### Searching crystals of space group Cm for a given density

I look among 14 crystals of space group Cm for one with a density of 4.38 g/cm³, within 0.20 g/cm³. Each candidate is calculated separately with optB88-vdW in SIESTA 5.4.2. The following table gives the known mean atomic mass of every candidate.

```
candidate    mean atomic mass (u)
GeBiSbSe4                  102.75
Ge7SnSe8                    78.68
CoNiPd2                     82.62
ZnCd3S4                     66.36
CoNiPt2                    126.95
GeSn3O8                     46.40
Hf3GeO8                     61.34
Si6GeC                      31.64
AlGa3In2As6                 76.28
In5Ag4Au3                  133.04
ZrNi2GeN4                   42.16
Bi3As                      175.47
GaInTeSe2                   94.02
ZrHf2SnO8                   57.91
```

To pick candidates, I rely on what earlier results show for crystals of space group Cm: those with a higher mean atomic mass mostly have a higher density.

My first calculation is for ZrHf2SnO8, which gives 6.68 g/cm³.

This is too high, so I take a crystal with a lower mean atomic mass next: ZrNi2GeN4, whose mean atomic mass is 42.16 u. It gives 4.51 g/cm³.

That fits 4.38 g/cm³ within the tolerance, and the search ends after two runs.